Tuning the minimum direct gap of ZnO (wurtzite) through the thickness of a film with (10-10) faces

The minimum direct gap of ZnO (wurtzite) is to be brought to 2.646 eV, within 0.030 eV, by choosing the thickness of a film with (10-10) faces. Calculations use HSE06@PBE in GPAW. The geometries used here come from an earlier relaxation with PBE. Only the settings 5.7, 8.5, 11.4 and 14.2 Å are available for calculation.

A first calculation at 11.4 Å gives 2.515 eV.

The value lies too low. To find which way to go, the next run is at 8.5 Å, and it gives 2.642 eV.

The deviation from 2.646 eV is within the tolerance. In total, the search took two runs.